This memo describes a search for the biaxial strain in the (001) plane at which Cs2SnCl6 (Fm-3m) has a mean nearest-neighbour distance of 2.7343 Å, within 0.0003 Å. Each run is a calculation with r2SCAN in the unnamed plane-wave code. Only the settings -1.2, 0, +1.2 and +2.4 % can be used for the calculations.

Starting at 0 %, the calculation gives 2.7334 Å. The value so far is too low. Since stretching a crystal usually moves its atoms apart, the next run moves to +2.4 %, which gives 2.7351 Å. A linear estimate from the last two runs puts the target at about +1.3 %. We run the nearest available setting, +1.2 %, and get 2.7343 Å. With this result inside the tolerance, the search for 2.7343 Å is complete after three runs.

For reference, all runs are collected in the following table in the order they were made.

| strain (%) | mean nearest-neighbour distance (Å) |
|---|---|
| 0 | 2.7334 |
| 2.4 | 2.7351 |
| 1.2 | 2.7343 |